Looking through crystals that contain nitrogen for a suitable effective electron mass

There are 11 crystals that contain nitrogen to choose from, and the one wanted has an effective electron mass of 0.39 mₑ, to within 0.03 mₑ. Its effective electron mass is found by calculations with PBEsol in SIESTA 5.4.2, done for one candidate after another.

For each candidate, the minimum direct gap has been calculated before, and the values are given in the table below.

```
candidate   structure  minimum direct gap (eV)
YGaN2           P-4m2                    1.748
YSc2Ga2N5         R3m                    1.405
Sc2AlGa2N5       C2/m                    1.536
YGaIn2N4           Pm                    0.787
Al6InN7          R-3m                    3.415
Li2SeC2SN2         Pm                    4.206
Al4SeCN2        I-42m                    0.388
NaNbN2           R-3m                    1.263
AlGa2N3            Cm                    2.648
Si3Ge3N8           R3                    3.172
Li2CN2         I4/mmm                    3.767
```

Previous results for crystals that contain nitrogen indicate that the effective electron mass is mostly larger where the minimum direct gap is larger. This relation guided the search.

The first candidate is YGaN2, and its effective electron mass comes out as 0.23 mₑ. Since the result is below the target, a crystal with a larger minimum direct gap is chosen next. This is AlGa2N3, whose minimum direct gap is 2.648 eV, and it gives 0.22 mₑ. With AlGa2N3, the value moved away from the target instead of closer, which shows that the minimum direct gap does not decide everything. The search therefore continues. Since the result is below the target, a crystal with a larger minimum direct gap is chosen next. This is Si3Ge3N8, whose minimum direct gap is 3.172 eV, and it gives 0.40 mₑ. This matches the target of 0.39 mₑ within the tolerance, so the search among the crystals ends here.